Finding a crystal with a set band gap among crystals that contain germanium

We searched 13 crystals that contain germanium for a band gap of 0.657 eV within 0.080 eV, running SCAN in VASP 6.6.1 on one candidate at a time. Below is the mean atomic mass of each candidate, which was known before the search.

| candidate | mean atomic mass (u) |
|---|---|
| TaWSi2Ge2 (P4mm) | 94 |
| SiGeSn2 (Pmm2) | 85 |
| Ru6SiGe2 (P-6) | 87 |
| SrAlGeH (P3m1) | 47 |
| TiGeO4 (Cmmm) | 31 |
| SiGe (Cm) | 50 |
| Si3Ge5Sn2 (I-4m2) | 68 |
| ZrSi4GeN8 (F-43m) | 28 |
| Ge5PbC2 (P3m1) | 74 |
| Si3GeSnPb3 (Cm) | 112 |
| ZrGeO4 (Cmmm) | 38 |
| ScAuGe (half-Heusler) | 105 |
| GePb (P3m1) | 140 |

In earlier results for crystals that contain germanium, the band gap was mostly smaller when the mean atomic mass was higher. The candidates were chosen with this in mind. First, ZrSi4GeN8 was calculated and gave 3.288 eV. Since the result was too high, we chose ScAuGe, with a higher mean atomic mass of 105 u. It gave 0.534 eV. Following a straight line through the last two points to a mean atomic mass of about 102 u, we chose TaWSi2Ge2 (94 u). The result was 0.000 eV. TaWSi2Ge2 did not follow the rule of thumb, and its result moved away from the target. The mean atomic mass was clearly not all that mattered, and we kept going. Since the result was too low, we chose Ge5PbC2, with a lower mean atomic mass of 74 u. It gave 0.000 eV. The value fell short of the target, so we moved to a lower mean atomic mass and took SiGe (50 u), which gave 0.676 eV. It met the target of 0.657 eV, so no further crystals were examined.